# Search over biaxial strain in the (001) plane for a target Fermi velocity of CrMoN2 (Pmm2)

The aim is a Fermi velocity of 3.30 ×10⁵ m/s for CrMoN2 (Pmm2), within 0.01 ×10⁵ m/s, and the biaxial strain in the (001) plane needed for it is determined by calculation (PBEsol, VASP). All calculations were performed on structures previously relaxed with PBE. For this question, results can be obtained at -1, 0, +1 and +2 % only.

A first run was made at -1 %, giving 3.48 ×10⁵ m/s.

The first run used an extreme setting and gave too high a value. The search can therefore proceed in one direction only, and +1 % is selected next. The result is 3.37 ×10⁵ m/s.

A straight line through the last two runs reaches the target at about +2.3 %. The nearest available setting, +2 %, was run next and gave 3.30 ×10⁵ m/s.

The tolerance is met, so the search is ended here.